A target effective hole mass among crystals of space group P3m1 that contain sulfur

The search covers 13 crystals of space group P3m1 that contain sulfur and seeks an effective hole mass of 0.253 mₑ, within 0.020 mₑ. The effective hole mass of each candidate is calculated separately with r2SCAN in VASP. The minimum direct gap of the candidates, as obtained in earlier calculations, is summarised in the following table.

```
candidate	minimum direct gap (eV)
Zn6Te3Se2S	0.88
Zn2CdS3	1.94
Cd6Te3Se2S	0.52
Zn3Pb3Te5S	1.50
BeCd2SeS2	1.41
Zn5PbS6	1.32
LiSbS2	1.09
BePb2SeS2	1.50
Mg2Zn4Se3S3	2.27
MgPbS2	1.88
Mg6TeSe3S2	1.98
Zn3Cd3TeS5	0.68
Mg3Zn3Te5S	1.87
```

Within crystals of space group P3m1 that contain sulfur, earlier results link a larger minimum direct gap to a larger effective hole mass in most cases. The candidates are chosen accordingly.

The first candidate is Mg6TeSe3S2, with an effective hole mass of 0.509 mₑ. The result lies above the target. The search therefore moves to Zn6Te3Se2S, whose minimum direct gap is smaller at 0.88 eV, and obtains 0.301 mₑ. From a linear estimate, the target corresponds to a minimum direct gap of about 0.63 eV. The search continues with Zn3Cd3TeS5, whose minimum direct gap of 0.68 eV is nearest, and obtains 0.318 mₑ. The value for Zn3Cd3TeS5 departs from the expected trend and moves away from the target. This shows that the minimum direct gap is not the sole influence. The search continues. To bring the value down, the next candidate is Cd6Te3Se2S, with a smaller minimum direct gap of 0.52 eV. Its result is 0.252 mₑ. With this result the search for a crystal matching 0.253 mₑ is complete.